For MnNi (CsCl type), we search for the biaxial strain in the (110) plane that brings the maximum atomic spin moment to 3.379 μB within 0.005 μB. Each run is a PBE calculation in GPAW. For this question the available settings are -1.2, 0, +1.2 and +2.4 %. Intermediate values cannot be run.

The search begins at 0 %, with a result of 3.312 μB. The value is below the target. With only one point we cannot tell the direction, so we try -1.2 % next and get 3.272 μB. Drawing a straight line through the last two results, we expect the target at about +2.0 %. The nearest setting we can use is +2.4 %, and it gives 3.379 μB. This is within the tolerance, so the search ends here.